The aim was to find which of 11 crystals that contain aluminium had a mean nearest-neighbour distance of 2.0877 Å, within 0.0200 Å. The mean nearest-neighbour distance was calculated for one candidate at a time with BEEF-vdW in VASP.

Known values of mean atomic mass for the candidates are listed below.

```
candidate            mean atomic mass (u)
Ca2NbAlO6 (Fm-3m)                   29.60
AlNi (CsCl type)                    42.84
Sr2NbAlO6 (Fm-3m)                   39.11
AlPd3 (I4/mcm)                      86.56
Mg2Al2Te2S3 (P-3m1)                 50.44
AlIn4Sb5 (R3m)                     109.51
Mg2AlAgSe4 (I-42m)                  62.42
ZrTaAlC (P6_3mc)                    77.79
Mg2NbAlO6 (Fm-3m)                   26.45
AlCuTe2 (I-42d)                     86.43
AlCuPd2 (Heusler)                   75.84
```

The choice of the next candidate was guided by earlier results for crystals that contain aluminium: in these, a higher mean atomic mass was mostly found together with a larger mean nearest-neighbour distance.

AlIn4Sb5 was taken as the first candidate. Its mean nearest-neighbour distance was 2.8333 Å. The result was above the target, and the next candidate was chosen with a lower mean atomic mass. This was Mg2NbAlO6 (26.45 u), which gave 2.0349 Å. From the last two results, a straight line pointed to a mean atomic mass of about 31.94 u. The remaining crystal closest to this was Ca2NbAlO6, with 29.60 u. Its result was 2.0747 Å. The value was within the tolerance, so this crystal was taken as the result of the search.